The search covers 12 crystals of two elements, with a density of 3.527 g/cm³, within 0.200 g/cm³, as the aim. One candidate at a time is calculated with r2SCAN-L in VASP 6.6.1.

The table gives the known mean atomic mass of each candidate.

```json
[
  {"candidate": "Cd2Cu (antifluorite)", "mean atomic mass (u)": 96},
  {"candidate": "ZnO (rock salt)", "mean atomic mass (u)": 41},
  {"candidate": "HgS (rock salt)", "mean atomic mass (u)": 116},
  {"candidate": "Ta3Rh (Pm-3n)", "mean atomic mass (u)": 161},
  {"candidate": "MgS (P6_3mc)", "mean atomic mass (u)": 28},
  {"candidate": "MgO (rock salt)", "mean atomic mass (u)": 20},
  {"candidate": "FeNi (P4/mmm)", "mean atomic mass (u)": 57},
  {"candidate": "SnO2 (P6_322)", "mean atomic mass (u)": 50},
  {"candidate": "CO2 (P4_12_12)", "mean atomic mass (u)": 15},
  {"candidate": "BP (wurtzite)", "mean atomic mass (u)": 21},
  {"candidate": "ZnS (rock salt)", "mean atomic mass (u)": 49},
  {"candidate": "TaSi2 (Cmcm)", "mean atomic mass (u)": 79}
]
```

For crystals of two elements, earlier results show that a higher mean atomic mass mostly goes with a higher density, and this guides the choice. Starting with CO2, the result is 3.203 g/cm³. Since the result is too low, MgO is taken next, with its higher mean atomic mass of 20 u. It gives 3.628 g/cm³. The crystal sought is thus found, its value meeting the target of 3.527 g/cm³ within the tolerance.